Problem: at which biaxial strain in the (0001) plane does the volume per atom of SiGe3 (P3m1) reach 22.870 Å³, within 0.060 Å³? Calculations with PBEsol in GPAW answer this. At settings other than 0, +1, +2 and +3 %, no runs are possible.

Starting at 0 %, the result is 22.155 Å³. Known from physics: stretching a crystal usually gives it more volume. With the current value too low, the search moves to +1 % and obtains 22.519 Å³. By a linear estimate from the last two runs, the target lies near +2.0 %. The closest setting available, +2 %, gives 22.890 Å³. This is within the tolerance, so the search ends here.